**Selecting among crystals of space group Cc by minimum direct gap**

The aim is to find, among 9 crystals of space group Cc, one whose minimum direct gap equals 2.36 eV within 0.07 eV. Candidates are calculated one at a time with PBE, using the unnamed code. Values of mean nearest-neighbour distance for all candidates, known from earlier calculations, are collected in the table below.

| candidate | mean nearest-neighbour distance (Å) |
|---|---|
| Al2S3 | 2.24 |
| GaCuSiO4 | 1.71 |
| BaSrIn2O5 | 2.21 |
| Cs3La3Si2I4 | 3.25 |
| BaPI | 2.87 |
| Li2GeS3 | 2.28 |
| Si2PbN4 | 1.79 |
| Cs3La3Si2Cl4 | 3.07 |
| Cs3La3Si2Br4 | 3.15 |

Earlier results for crystals of space group Cc show that those with a larger mean nearest-neighbour distance mostly have a smaller minimum direct gap. This guides the choice of candidates. We start with Al2S3, which gives 2.84 eV. This is above the target, so a crystal with a larger mean nearest-neighbour distance is next: Li2GeS3, with 2.28 Å. It gives 2.39 eV. This crystal is therefore the one sought, found after two runs.